We searched 13 crystals of space group P4/mmm for a longitudinal speed of sound of 7.398 km/s (tolerance 0.200 km/s), calculating one candidate after another with MACE-MPA-0 in MACE.

The table gives the mean nearest-neighbour distance of each candidate, taken from earlier calculations.

```
candidate	mean nearest-neighbour distance (Å)
HfTaB2	2.36
EuZrSO2	2.36
TiCdSO2	2.19
Co2AuSn	2.70
ZrTaC2	2.29
SrCuO2	2.14
CoNiB2	2.14
HfNbCN	2.26
BaTa2PbO6	2.22
Ba2SrPbO	2.92
SrTi2SnO6	2.13
Al2Fe6C	2.16
Mn2TeSe	2.80
```

For crystals of space group P4/mmm, earlier results show that a larger mean nearest-neighbour distance mostly goes with a lower longitudinal speed of sound. The choice of candidate follows this. For EuZrSO2, the first candidate, the longitudinal speed of sound is 5.059 km/s. The result is below the target, so we moved to SrTi2SnO6, whose mean nearest-neighbour distance is smaller at 2.13 Å. It gives 7.486 km/s. This meets the target of 7.398 km/s, so it is the crystal in question.